## Searching among rhodium-doped crystals for a chosen substitution energy

Our question is which of 9 rhodium-doped crystals has a substitution energy of 1.736 eV, allowing a tolerance of 0.300 eV. We calculate the substitution energy with MACE-MPA-0 in MACE, one candidate after another.

Before we start, it helps to look at what earlier calculations tell us. The following table gives the distance to the site's neighbours for each candidate.

| candidate | crystal structure | defect | mean distance to neighbours (Å) |
|---|---|---|---|
| MnCo2Sn | Heusler | Rh-doped, cell of 32 atoms | 2.6534 |
| ZrO2 | P2_1/c | Rh-doped, cell of 24 atoms | 2.2001 |
| Si3N4 | P6_3/m | Rh-doped, cell of 42 atoms | 1.9478 |
| GeTe | R3m | Rh-doped, cell of 32 atoms | 2.8335 |
| FeAs2 | Pnnm | Rh-doped, cell of 24 atoms | 2.4548 |
| GaN | wurtzite | Rh-doped, cell of 36 atoms | 2.0985 |
| Ru2SiGe | P2_1 | Rh-doped, cell of 32 atoms | 2.7577 |
| Cu2ZnSnS4 | I-42m | Rh-doped, cell of 32 atoms | 2.3358 |
| CoSi2 | fluorite | Rh-doped, cell of 24 atoms | 2.4059 |

To choose among the candidates, we rely on earlier results for rhodium-doped crystals. In those, a larger distance to the site's neighbours has mostly been accompanied by a lower substitution energy. The first candidate is Rh-doped Si3N4, and the calculation gives a substitution energy of 7.963 eV. To bring the value down toward the target, we pick a crystal with a larger distance to the site's neighbours, namely Rh-doped CoSi2 with 2.4059 Å. It yields 0.708 eV. Estimate by straight line: distance to the site's neighbours ≈ 2.3410 Å. Next Rh-doped Cu2ZnSnS4 (2.3358 Å): 1.680 eV. This crystal therefore meets the target of 1.736 eV within the tolerance, and the search stops after three runs.